Task: find the volume per atom at which RbCl (rock salt) has a pressure of 0.0 GPa, give or take 0.1 GPa. Each run uses RPBE in VASP. Bear in mind that the runs are limited to 35.094, 36.163, 36.621 and 41.192 Å³.

Run one, at 36.163 Å³, returns 2.0 GPa.

The current value is too high. It is known that a smaller volume means a higher pressure. This points towards 41.192 Å³, which gives 0.0 GPa.

That lies within the tolerance. The search is complete after two runs.